We search 10 films with (010) faces that contain sulfur for a surface energy of 0.52 J/m², within 0.05 J/m², calculating one candidate after another with PET-MAD-S 1.6 in UPET.

Earlier calculations give the mean nearest-neighbour distance of each candidate. The table below lists them.

| candidate | crystal structure | film | mean nearest-neighbour distance (Å) |
|---|---|---|---|
| Cs2RbKS6(010) | Cm | 15.3 Å | 2.571 |
| Ag2GeS3(010) | Cmc2_1 | 6.9 Å | 2.272 |
| Cu2SiSeS2(010) | Imm2 | 16.5 Å | 2.190 |
| AgBiS(010) | Pnma | 8.8 Å | 2.486 |
| Ti3SeS2(010) | Cm | 4.9 Å | 2.441 |
| Nb2CS(010) | Imm2 | 4.8 Å | 2.246 |
| SnPbTeS(010) | Cm | 4.4 Å | 2.727 |
| Hg3SeS2(010) | Cm | 12.6 Å | 2.530 |
| CdBiS2Br(010) | C2/m | 4.0 Å | 2.581 |
| Cs2Rb2Se3S3(010) | Cm | 11.9 Å | 2.700 |

We can use what is known for films with (010) faces that contain sulfur. In earlier results, those with a larger mean nearest-neighbour distance mostly had a lower surface energy, so that is how we pick. First up is Hg3SeS2(010), which gives 0.20 J/m². That is too low, so the next pick has a smaller mean nearest-neighbour distance: Ti3SeS2(010), at 2.441 Å. It gives 1.41 J/m². Fit a straight line to the last two results and the target falls at a mean nearest-neighbour distance of roughly 2.506 Å. We take AgBiS(010), with 2.486 Å, and get 0.38 J/m². So here is where the search ends. Going by the results so far and the rule we searched with, the crystal we want should have a mean nearest-neighbour distance between 2.441 Å and 2.486 Å. None of the untried candidates falls in that window. The closest we got was AgBiS(010), at 0.38 J/m².